**Which biaxial strain in the (001) plane gives SiO2 (rutile) the wanted band gap**

This entry looks for the biaxial strain in the (001) plane at which SiO2 (rutile) has a band gap of 5.0 eV, within 0.1 eV. The runs use PW91 in Elk. Structures were relaxed beforehand with PBE. The choice of setting is limited to -3.6, -2.4, -1.2 and 0 %.

The first calculation is done at −2.4 %. It gives 5.4 eV. The value is above the target. A second run at 0 % is needed to find the direction. It gives 5.0 eV. This lies close enough to the target of 5.0 eV. The search stops after two runs.